Screening crystals that contain niobium for a given maximum zone-centre phonon frequency without LO shift

The goal is a crystal with a maximum zone-centre phonon frequency without LO shift of 627.32 cm⁻¹. A deviation of up to 20.00 cm⁻¹ is accepted. There are 12 crystals that contain niobium to choose from. We calculate them one by one with SevenNet-l3i5 in SevenNet.

Earlier calculations provide the mean nearest-neighbour distance for each candidate, as listed in the table.

```
candidate            mean nearest-neighbour distance (Å)
NbCo3Cu3Ru (P-4m2)                                2.5718
NbCo3Cu3Os (P-4m2)                                2.5551
YNbSi2O8 (I-4)                                    1.7519
Zr7NbC4 (R3m)                                     2.2532
ZrHfNb2WN5 (Imm2)                                 2.1961
Ta2NbCN2 (P3m1)                                   2.2421
Hf2NbPb3O9 (P4/mmm)                               2.2352
NbAgRu2 (Heusler)                                 2.7512
TaNbCrC3 (I4mm)                                   2.1244
ZrHfNb2VN5 (Imm2)                                 2.1638
NbMoCN (P4/mmm)                                   2.1820
NbMo3 (Cmmm)                                      2.7165
```

Among crystals that contain niobium, earlier results link a larger mean nearest-neighbour distance to a lower maximum zone-centre phonon frequency without LO shift in most cases. This guides the search.

We start with NbAgRu2. The calculated maximum zone-centre phonon frequency without LO shift is 211.24 cm⁻¹. This lies below the target. We therefore try Hf2NbPb3O9, whose mean nearest-neighbour distance is smaller, at 2.2352 Å. Its result is 638.30 cm⁻¹. Hf2NbPb3O9 meets the target with 638.30 cm⁻¹. This took two runs.